**Target ionisation energy across films that contain fluorine**

Which of 12 films that contain fluorine has an ionisation energy of 7.769 eV, within 0.200 eV? The ionisation energy is calculated with HSE06@PBE in GPAW, one candidate at a time. The geometries used here were relaxed with PBE in an earlier step. From earlier calculations, the candidates have the following band gaps:

| candidate | crystal structure | film | band gap (eV) |
|---|---|---|---|
| Mg2Zn2ClF7(100) | – | 13 Å, Cl at the surface | 2.817 |
| Na2LiF3(10-10) | P-3m1 | 8.2 Å | 7.253 |
| CaF2(010) | Pnma | 7.3 Å | 8.652 |
| Si4F(111) | – | 13 Å, H-capped, F at the surface | 1.498 |
| BaCdSbF(100) | P4/nmm | 4.6 Å | 1.196 |
| Cs2HF(11-20) | R-3m | 4.4 Å | 3.191 |
| SrAgSeF(100) | P4/nmm | 8.4 Å | 1.669 |
| KNaY2F8(11-20) | – | 8 Å, Na at the surface | 8.532 |
| Ca2ClF3(111) | – | 13 Å, Cl at the surface | 6.815 |
| SnF2(001) | P4_12_12 | 8.5 Å | 4.836 |
| Cs2IF(11-20) | R-3m | 7.2 Å | 4.152 |
| PbF2(111) | fluorite | 6.9 Å | 5.814 |

For films that contain fluorine, earlier results show band gap and ionisation energy mostly rising together. A larger band gap therefore points to a higher ionisation energy. The first run, on Na2LiF3(10-10), yields 8.664 eV. A smaller band gap should lower the result, so PbF2(111) (5.814 eV) follows and gives 7.774 eV. That matches the target of 7.769 eV, so this is the crystal sought. The search ends after two runs.